Setting the volume per atom of Al2In2P3N (Pmm2) through the choice of strain along [010] under uniaxial stress

The aim is the strain along [010] under uniaxial stress that brings the volume per atom of Al2In2P3N (Pmm2) to 20.141 Å³, within 0.030 Å³. Calculations with HSE06 in the unnamed plane-wave code answer this. Calculations are available only at -3, -1.5, 0, +1.5 and +3 %.

The calculation at +1.5 % comes first and gives 20.009 Å³.

Because stretching a crystal usually gives it more volume, a value that is too low calls for +3 %. This gives 20.130 Å³.

This meets the target within tolerance, which ends the search.